**Finding the pressure at which ScRu (CsCl type) has the desired density of states near the Fermi level**

Calculations with PBEsol, run in Quantum ESPRESSO 7.5, are used to find the pressure that gives ScRu (CsCl type) a density of states near the Fermi level of 0.793 states/eV per atom within 0.007 states/eV per atom. Only the settings 0, 4, 8, 12 and 16 GPa are available for runs.

At 0 GPa, the first calculation yields 0.896 states/eV per atom. Since the first run was made at an extreme setting and returned a value that was too high, the search can continue in one direction only. The next run used 8 GPa and gave 0.826 states/eV per atom. A linear estimate through the two latest runs gives about 11.8 GPa. The run at the nearest setting, 12 GPa, yields 0.794 states/eV per atom. Since this is within the tolerance, the search is closed, having taken three runs in total.